Calculations with PBEsol in VASP are used to determine the pressure at which the volume per atom of Li8HfO6 (R-3) equals 8.129 Å³, within 0.040 Å³. The settings at which a calculation may be performed are restricted to 0, 3, 6, 9 and 12 GPa.

The first run, at 0 GPa, gives 8.737 Å³.

It is known that pressure lowers the volume per atom. With the current value too high, the setting is therefore moved to 3 GPa, and 8.501 Å³ is obtained.

If the last two points are joined by a straight line, the target is met at roughly 7.7 GPa. At 9 GPa, the nearest setting that can be used, the result is 8.109 Å³.

The result agrees with the target within the tolerance, so the search is stopped after three runs.